Finding the biaxial strain in its plane at which SbAsTe2S (single layer) reaches a set mean nearest-neighbour distance

For SbAsTe2S (single layer), the mean nearest-neighbour distance depends on the biaxial strain in its plane. Runs with PBE+D3(BJ) in SIESTA find the biaxial strain in its plane that gives 2.8159 Å, within 0.0020 Å. Runs are possible only at -1.5, 0, +1.5 and +3 %.

At 0 %, the first run gives 2.8299 Å.

The value is too high. We know that stretching a crystal usually moves its atoms apart. So we move to −1.5 %. The result is 2.8161 Å.

The target 2.8159 Å is met within the tolerance. The search ends here.